We want to find the pressure at which PdPb2 (I4/mcm) has a lattice parameter c of 5.80 Å, give or take 0.01 Å. To find it, we run MACE-MPA-0 in MACE 0.3.16. Runs exist for 0, 0.5, 1 and 2 GPa. Those are the only settings we can pick from.

Starting at 0 GPa, the result is 5.88 Å. The current value is too high. It is known that pressure usually shortens the lattice parameters. Following that, the next setting is 1 GPa, with a result of 5.84 Å. If we draw a straight line through the last two runs, it reaches the target at about 2.00 GPa. The nearest setting we can use is 2 GPa, and that gives 5.81 Å. That is within the tolerance, so the search ends here, after three runs.